# Searching crystals that contain aluminium for a target bulk modulus

Using MACE-MPA-0 in MACE, the bulk modulus is calculated candidate by candidate until one of the 12 crystals that contain aluminium comes within 5 GPa of 184 GPa. For each candidate, the volume per atom is already known from earlier calculations:

| candidate | structure | volume per atom (Å³) |
|---|---|---|
| Al4Sb2AsP | Pm | 25.512 |
| AlFeCo2 | P4/mmm | 11.740 |
| Sc2AlCo | P4/mmm | 17.181 |
| AlGa4BAs6 | Cm | 22.064 |
| Al4NiHg | R-3m | 17.701 |
| Y2ScAlO6 | Cm | 14.184 |
| Al3CoNiCu | Pm | 12.175 |
| V4AlGaB4 | Cmmm | 10.240 |
| AlIn3Sb2P2 | Pmm2 | 29.347 |
| Al2Co | antifluorite | 14.817 |
| Al3Ga2InN6 | P31m | 11.816 |
| Al6As5P | P3m1 | 23.031 |

Guided by earlier results for crystals that contain aluminium, the search assumes that a larger volume per atom mostly means a lower bulk modulus. Starting with Al4Sb2AsP, the calculation gives 66 GPa. That is too low, so a crystal with a smaller volume per atom comes next: Al3CoNiCu, with 12.175 Å³. It gives 162 GPa. The result falls short of the target. Moving to a smaller volume per atom, the next candidate is V4AlGaB4 (10.240 Å³), which gives 238 GPa. A straight line through the last two results puts the target at a volume per atom of about 11.615 Å³. Of the remaining candidates, AlFeCo2 comes nearest (11.740 Å³), and it gives 184 GPa. Here the search is complete. This is the crystal that matches 184 GPa.